At what pressure does the volume per atom of SrPbAsI (Pmm2) reach 41.08 Å³, to within 0.20 Å³? We answer this with calculations using LDA in GPAW. Only the settings 0, 0.5, 1, 1.5 and 2 GPa can be computed. Intermediate values are not available.

A first calculation at 0 GPa yields 42.77 Å³. It is known that pressure lowers the volume per atom. With the present result too high, that points us towards 1 GPa, and the calculation there gives 40.99 Å³.

The value is now close enough to 41.08 Å³, and no further runs are needed. Interpolated between the runs, the setting for exactly 41.08 Å³ comes out at about 0.949 GPa.